The search covers 13 point defects in crystals that contain zirconium. Target: a defect formation energy of 4.49 eV, within 0.40 eV. Each run is one r2SCAN calculation in the unnamed plane-wave code for one candidate. From earlier calculations, the maximum shift of a host atom of each candidate is known:

| candidate | crystal structure | defect | max. shift of a host atom (Å) |
|---|---|---|---|
| Zr2SnC | P6_3/mmc | C interstitial, cell of 33 atoms | 0.649 |
| ZrTa3C4 | P2_1/m | C vacancy (next to 3 Ta and 3 Zr), cell of 31 atoms | 0.093 |
| ZrSO | P4/nmm | Zr vacancy, cell of 47 atoms | 0.608 |
| Zr2WSi2 | P4/mbm | Zr vacancy, cell of 29 atoms | 0.203 |
| ZrTiN2 | P4/mmm | N vacancy (next to 2 Ti and 4 Zr), cell of 31 atoms | 0.091 |
| ZrHf2C3 | P-3m1 | C interstitial, cell of 25 atoms | 0.306 |
| ZrAl2Ga | I4/mmm | Al-on-Zr antisite, cell of 36 atoms | 0.034 |
| ZrHfN2 | Pm | Hf vacancy (site 1 of 3), cell of 23 atoms | 0.128 |
| Zr6CN3 | R3 | N vacancy (site 2 of 3), cell of 29 atoms | 0.080 |
| Li2ZrTeO6 | R3 | Zr vacancy, cell of 39 atoms | 2.414 |
| BaZrS3 | Pnma | Zr vacancy, cell of 39 atoms | 1.881 |
| ZrHfGe2O8 | I-4 | Ge vacancy (site 1 of 2), cell of 23 atoms | 0.142 |
| ZrGeTe4 | Cmc2_1 | Zr vacancy, cell of 35 atoms | 0.340 |

Earlier results for point defects in crystals that contain zirconium show that a larger maximum shift of a host atom mostly goes with a higher defect formation energy. This guides the choice.

1. For the N vacancy in Zr6CN3, the first candidate, the defect formation energy is 3.92 eV.
2. This is too low. So the next crystal should have a larger maximum shift of a host atom. We take the Zr vacancy in Zr2WSi2, with maximum shift of a host atom 0.203 Å. It gives 4.71 eV.

This is the crystal we wanted. It took two runs.